Effect of biaxial strain in the (0001) plane on the minimum direct gap of CdPSe3 (R-3), with a target value in view

Question: what biaxial strain in the (0001) plane gives CdPSe3 (R-3) a minimum direct gap of 1.161 eV, within 0.020 eV? The runs below use LDA as implemented in GPAW. Before these calculations, all structures were relaxed with r2SCAN+D3(BJ). Runs are available at -2, -1, 0, +1 and +2 % and at no other settings.

My first run is at −1 %. It gives 1.339 eV.

Too high so far. I probe +1 % to see which way the value moves, and obtain 1.175 eV.

That is within the tolerance, so the search ends here.